This section concerns the biaxial strain in the (0001) plane needed for the volume per atom of NaRhO2 (R-3m) to reach 10.936 Å³, within a tolerance of 0.020 Å³. I ran PET-MAD-S 1.6 calculations in UPET at successive settings. Calculations can be carried out only at the following settings: 0, +1, +2 and +3 %.

I began at 0 % and obtained 10.619 Å³. It is known that stretching a crystal usually gives it more volume. As my value so far was too low, I moved to +1 %, where the calculation gave 10.722 Å³. The last two runs, joined by a straight line, point to about +3.1 %. At +3 %, the closest available setting, I obtained 10.939 Å³. I consider the search complete at +3 %, where I obtain 10.939 Å³. In all, it required three runs.